## On locating a prescribed effective electron mass among crystals of space group P-3m1

Among 13 crystals of space group P-3m1, a crystal is sought whose effective electron mass is 0.970 mₑ, to within 0.010 mₑ. For this purpose the effective electron mass is calculated candidate by candidate with r2SCAN using VASP. The table below lists the minimum direct gap of the candidates, as obtained in earlier calculations.

\begin{tabular}{lr}
\hline
candidate & minimum direct gap (eV) \\
\hline
Li6NCl3 & 2.83 \\
NaIrS2 & 1.57 \\
Sc2Ga3InN6 & 2.19 \\
NaLi2LaBi2 & 1.20 \\
Sc2InN3 & 2.49 \\
NaLi2LaP2 & 1.49 \\
SrZn2N2 & 0.94 \\
Na2PdC2 & 1.06 \\
K2PtC2 & 1.08 \\
Ca3SeS2 & 3.33 \\
CaAg2S2 & 1.26 \\
La2SO2 & 3.59 \\
KAgBr2 & 2.93 \\
\hline
\end{tabular}

The choice is guided by a trend seen in earlier results for crystals of space group P-3m1: among them, a larger minimum direct gap mostly goes with a larger effective electron mass. The search begins with NaLi2LaP2, and its effective electron mass is found to be 0.489 mₑ. This result is too low, so a crystal with a larger minimum direct gap is taken next: La2SO2, with a minimum direct gap of 3.59 eV. It gives 0.972 mₑ. Since this value lies within the tolerance, the crystal is identified as the one that was sought, two runs having been made in all.